### Finding the thickness of a hydrogen-capped film with (311) faces that gives Ge (diamond) the wanted ionisation energy

The question here is at which thickness of a hydrogen-capped film with (311) faces the ionisation energy of Ge (diamond) reaches 4.95 eV, within 0.04 eV. I answer it with calculations using PBE in VASP. Runs are possible only at the following settings: 3.5, 5.2, 7 and 8.7 Å.

The first run, at 8.7 Å, gives 4.79 eV. The starting point was the extreme setting, and the value it produced was too low. Because no setting lies further out, the remaining candidates are all on one side. Running 7 Å gives 4.94 eV. The target of 4.95 eV is now met within the tolerance, so the search ends after two runs.